Using the strain along [001] under uniaxial stress to reach a given transverse strain for AgPtMo2 (Pmm2)

Using VASP with PBE, we search for the strain along [001] under uniaxial stress at which the transverse strain of AgPtMo2 (Pmm2) equals -0.34 % within 0.05 %. The runs are restricted to -2, -1, +1 and +2 %, and no other settings can be used.

The first calculation is made at +1 % and gives -0.25 %.

Our value is too high. It is known that a crystal that is stretched in one direction usually shrinks across it, so the search continues with +2 %. This gives -0.48 %.

The target of -0.34 % lies between the results for +1 % and +2 %, which are neighbouring settings, but neither result falls within the tolerance. The closer of the two is +1 %, with -0.25 %. A straight line between the two results would reach the target at about +1.4 %.